Using PBE0@PBE in GPAW 26.7.0, candidates from 15 films that contain germanium are calculated one after the other until one has an ionisation energy within 0.100 eV of 6.188 eV. Structures were relaxed beforehand with PBEsol.

Previous calculations give these band gaps for the candidates.

```
candidate,crystal structure,film,band gap (eV)
Si3Ge(11-20),R3m,"5.8 Å, H-capped",2.798
Si5Ge(010),Imm2,"11.6 Å, H-capped",2.187
Si3Ge2(001),C2/m,"5.3 Å, H-capped",3.638
Ge3TeSeS(11-20),P3m1,9.9 Å,1.554
ZnGeP2(110),I-42d,5.8 Å,1.418
In2Ge2O7(110),C2/m,5.2 Å,4.111
MgGeN2(100),Pna2_1,13.7 Å,3.424
Al4GeO8(001),C2/m,15.1 Å,4.634
Si2Ge(110),C2/m,"11.1 Å, H-capped",2.435
Si3GeSn2(100),I-4m2,"4.1 Å, H-capped",2.809
Ge2TeS(010),Cm,4.0 Å,2.125
Ca4SiGe(101),P4/mmm,8.2 Å,1.924
Al2Ge2O7(001),C2/c,4.6 Å,5.873
Mg2ZnGeO4(110),–,"8 Å, Ge at the surface",3.678
MgGeO3(001),C2/c,10.2 Å,5.177
```

Among films that contain germanium, a larger band gap has mostly gone with a higher ionisation energy in earlier results, so the choice is made with that in mind.

1. A first calculation on Si3GeSn2(100) returns 5.593 eV.
2. Below target, so the next pick is MgGeN2(100), whose band gap, 3.424 eV, is larger. Result: 6.147 eV.

This is the crystal we were looking for, so the search stops here.